Tuning the transverse speed of sound of Mg2Si (antifluorite) through the share of Si replaced by Sn

To see where the transverse speed of sound of Mg2Si (antifluorite) comes to 2.5 km/s within 0.1 km/s, I varied the share of Si replaced by Sn and calculated each case with PET-OMAD-S in UPET. I can't choose the setting freely. The runs can be done at 0, 25, 50, 75 and 100 % and at no other values.

I started at 0 % and got 4.5 km/s.

The value from my first run was too high, and that run had used the last setting available in that direction. That left one side only, so I tried 25 % and got 3.8 km/s.

A straight line through the last two runs reaches the target at about 71 %. The nearest setting I could use was 75 %, and it gave 2.8 km/s.

A linear estimate from the two latest runs gives about 90 %. The nearest available setting is 100 %, and there the result was 2.5 km/s.

This is close enough to 2.5 km/s, and the search ended with that run.